Tuning the density of InAlN2 (P3m1) through the strain along [0001] under uniaxial stress

The aim of this part of the work was to locate the strain along [0001] under uniaxial stress for which the density of InAlN2 (P3m1) equals 5.288 g/cm³ within a tolerance of 0.004 g/cm³. The calculations were carried out with PBE in VASP 6.6.1. Since runs are possible only at -1, 0, +1 and +2 %, the answer is restricted to these values.

At 0 %, the initial run gives 5.318 g/cm³. It is known that stretching a crystal usually lowers its density. As the current result was too high, this pointed to +2 % as the next setting, and the run there gave 5.261 g/cm³. Drawing a straight line through the last two points suggests that the target is reached at roughly +1.1 %. At the nearest available setting, +1 %, the calculation yields 5.290 g/cm³. The result is thus within the tolerance, and the search concluded after three runs in total.